Here the goal is a density of 3.757 g/cm³, to within 0.100 g/cm³, and the candidates are 8 crystals of space group Amm2 that contain selenium. Using PBE in VASP 6.6.1, we calculate them one at a time. To guide the search, the mean atomic mass of each candidate is listed below:

| candidate | mean atomic mass (u) |
|---|---|
| Mg3CdSe4 | 62.65 |
| AgSn2SeI3 | 114.99 |
| Nb2SnSe | 95.87 |
| Ge2Sb2Se | 93.55 |
| Be2Se3 | 50.99 |
| GaSeF | 55.90 |
| CdHg3Se4 | 128.76 |
| ZnBe3Se4 | 51.04 |

Past results for crystals of space group Amm2 that contain selenium point the way, since a higher mean atomic mass in these crystals has mostly come with a higher density. We start with CdHg3Se4, which comes out at 6.974 g/cm³. The value lies above the target. A crystal with a lower mean atomic mass should help, so Mg3CdSe4 (62.65 u) is next, giving 3.757 g/cm³. So this is the crystal we set out to find, and it took two runs to get there.